**Finding the biaxial strain in the (001) plane at which Ag (fcc) reaches a given electron mean free path at 300 K**

In this exercise we look for the biaxial strain in the (001) plane at which Ag (fcc) has an electron mean free path at 300 K of 47.8 nm, within 0.2 nm. The calculations are done with r2SCAN in the unnamed code. We are restricted to the settings -1.5, -0.75, 0, +0.75 and +1.5 %, and no other runs can be performed.

We begin at 0 % and obtain 49.4 nm. This is too high, and a single run does not tell us which way to go, so we make a second run at -1.5 %. It gives 51.0 nm.

A linear estimate from the last two points puts the target at roughly +1.50 %, so the next run is at +1.5 %, the nearest setting we can use. It yields 47.8 nm. The result is within the tolerance of the target, so we stop here, having made three runs.